At which biaxial strain in the (11-20) plane does the strain normal to the plane of BiFeO3 (R3c) reach 1.1 %, within 0.1 %? This is determined by calculations with SevenNet-l3i5 in SevenNet. Only the settings -2, -1, +1 and +2 % are available for calculation.

The first run is made at -1 %. Result: 0.7 %.

Result so far: too low. It is known that a crystal that is stretched in a plane usually gets thinner across it. Accordingly, -2 % was run next and gave 1.3 %.

The search ends without a match. -2 % and -1 % are adjacent settings whose results bracket the target of 1.1 %, yet both fall outside the tolerance. -2 % comes closest, at 1.3 %. Linear interpolation between them gives about -1.7 % for the target.